Calculations with PBEsol in VASP were used to find the biaxial strain in the (0001) plane at which the strain normal to the plane of CdCN2 (R-3m) came to -0.3 %, to within 0.1 %. Runs were available for -1, -0.5, +0.5 and +1 %, and only for these.

The first run, at -1 %, gave 0.6 %. The result up to this point was too high, and a crystal that is stretched in a plane usually gets thinner across it. The search accordingly moved to +0.5 %, where the value was -0.3 %. The result lay within the tolerance of the target, so no further runs were made.